We want the biaxial strain in the (010) plane at which Nb8C5N (Cmmm) has a volume per atom of 12.708 Å³, give or take 0.010 Å³. To find it we run PET-OMat-S calculations with UPET 0.3.1. What we have to work with is a fixed set of settings, namely -1.5, -1, -0.5 and 0 %.

First we try −0.5 %. That gives 12.616 Å³. What we have so far is too low. Physics helps here: stretching a crystal usually gives it more volume. Following that, the next setting is 0 %, and it gives 12.705 Å³. That is within the tolerance of the target, so the search stops here.